## Searching over the strain along [100] under uniaxial stress for a wanted volume per atom of Ta5NbN6 (Cm)

Our goal is a volume per atom of 11.434 Å³ for Ta5NbN6 (Cm), within 0.009 Å³, and the setting we can change is the strain along [100] under uniaxial stress. We find it by running r2SCAN calculations in the unnamed code. Only the following settings are open to us for calculations: 0, +1, +2 and +3 %. Any answer must come from one of these.

As a starting point we choose 0 %, and the calculation gives 11.382 Å³. Let us use what we know from physics. The current value is too low, and stretching a crystal usually gives it more volume. That points us toward +2 %, and the calculation gives 11.497 Å³.

A linear estimate from the last two runs puts the target at about +0.9 %. The nearest setting we can use is +1 %, which gives 11.438 Å³. This is within the tolerance, so we stop. In total the search needed three runs.